## Finding the pressure that gives ScNiO3 (P4mm) a desired lattice parameter c

We ask at which pressure the lattice parameter c of ScNiO3 (P4mm) reaches 4.01 Å, within 0.01 Å, and answer this with PBEsol calculations in VASP 6.6.1. Runs are available at 0, 1.5, 3, 4.5 and 6 GPa and at no other settings.

Our first calculation was done at 4.5 GPa. It yields 3.99 Å. The value so far is too low. Since pressure usually shortens the lattice parameters, the next run moved to 3 GPa, which gave 4.02 Å. That result lies within the tolerance, and no further runs were needed. The search took two runs in total. For exactly 4.01 Å, interpolating between the runs gives a setting of about 3.50 GPa.